For In2Ge2Te4S (Cm), we need the pressure at which its density comes to 6.867 g/cm³ within 0.070 g/cm³. We find it with MACE-MPA-0 runs in MACE. Runs can only be done at 0, 2, 4 and 8 GPa.

At 0 GPa, the first result is 5.503 g/cm³. Next comes 4 GPa, chosen because pressure raises the density and the value so far is too low. This run gives 6.462 g/cm³. The step went the right way but not far enough, so we go on to 8 GPa. It gives 6.864 g/cm³. That is close enough to the target of 6.867 g/cm³, and the search stops here.